**Finding the pressure at which Zr2Ti3N5 (R-3m) reaches a chosen mean nearest-neighbour distance**

Our question concerns Zr2Ti3N5 (R-3m): what pressure brings its mean nearest-neighbour distance to 2.1439 Å, give or take 0.0008 Å? To find out, we run PBEsol calculations in VASP. You are limited to the settings 0, 1.5, 3, 4.5 and 6 GPa, and no runs can be made at values in between.

Our first run is at 0 GPa, and it comes out at 2.1564 Å. Our current result is too high, and we know that pressure usually brings the atoms closer together. This tells us which side of the range to search, and the next run, with 3 GPa, gives 2.1485 Å. A straight line through the last two runs reaches the target at about 4.7 GPa. The nearest available setting is 4.5 GPa, and it gives 2.1445 Å. This result is within the tolerance, which completes the search.

The table below lists every run described above, in the order in which it was carried out.

\begin{tabular}{lr}
\hline
pressure (GPa) & mean nearest-neighbour distance (Å) \\
\hline
0 & 2.1564 \\
3 & 2.1485 \\
4.5 & 2.1445 \\
\hline
\end{tabular}